## Screening crystals that contain hydrogen by their density

We are looking for a crystal among 11 crystals that contain hydrogen whose density is 4.4 g/cm³ to within 0.1 g/cm³. The density is calculated for one candidate after another, using LDA in CP2K 2026.2. For each candidate we already know the mean atomic mass, as the following table shows.

| candidate | structure | mean atomic mass (u) |
|---|---|---|
| CaH2O2 | P-3m1 | 14.8 |
| LaYH6O6 | P-6 | 23.6 |
| LaH3O3 | P6_3/m | 27.1 |
| InCuH2O2 | C2 | 35.4 |
| CrHSe2 | Cmcm | 52.7 |
| InFeH2O4 | Amm2 | 29.6 |
| CdSnH2O4 | Pm | 37.1 |
| NiSnH3 | Cmcm | 36.1 |
| HS | zinc blende | 16.5 |
| SiH | P-3m1 | 14.5 |
| VH | rock salt | 26.0 |

To choose among the candidates, we relied on a trend seen in earlier results for crystals that contain hydrogen: a higher mean atomic mass mostly goes with a higher density.

1. Our first choice is CdSnH2O4, with a calculated density of 6.4 g/cm³.
2. The result is above the target. Following the rule of thumb, we turn to a lower mean atomic mass and try LaYH6O6 (23.6 u), which gives 4.4 g/cm³.

This is the crystal we were looking for, so the search ends here after two runs.